Finding the strain along [001] under uniaxial stress that gives WMoC (Pca2_1) a target uniaxial stress

We want the uniaxial stress of WMoC (Pca2_1) to come to -2.43 GPa, give or take 0.50 GPa, and we look for the strain along [001] under uniaxial stress that does this. Each run is a MACE-MPA-0 calculation in MACE 0.3.16. The available settings are -1.6, -0.8, +0.8 and +1.6 %, and no others can be used for a run.

At -1.6 %, the starting point, the result is -5.22 GPa. So far the result is too low. We know that more stretching needs more tensile stress, and this tells us which side to move to. The next setting is -0.8 %, and it gives -2.57 GPa. That is within the tolerance, and the search ends here.